Searching among crystals of two elements for a prescribed minimum direct gap

Which of 9 crystals of two elements has a minimum direct gap of 2.48 eV, within 0.09 eV? We calculate the minimum direct gap one candidate at a time with B3LYP in VASP. All structures had been relaxed with PBE prior to these calculations. The mean atomic mass of each candidate is already known and listed below.

| candidate | mean atomic mass (u) |
|---|---|
| MgO (rock salt) | 20.2 |
| BAs (zinc blende) | 42.9 |
| AlP (zinc blende) | 29.0 |
| TiO2 (I4_1/amd) | 26.6 |
| TiO2 (C2/m) | 26.6 |
| FeSe2 (Pnnm) | 71.3 |
| InI (CsCl type) | 120.9 |
| ScN (zinc blende) | 29.5 |
| TiO2 (Pbcn) | 26.6 |

For crystals of two elements, a smaller minimum direct gap has mostly been found together with a higher mean atomic mass, and the selection relies on this.

1. For TiO2 (I4_1/amd), the first candidate, the minimum direct gap comes out as 4.16 eV.
2. The value is too high. Next comes FeSe2, with a higher mean atomic mass of 71.3 u, giving 2.48 eV.

This is the crystal sought, and the search ends after two runs.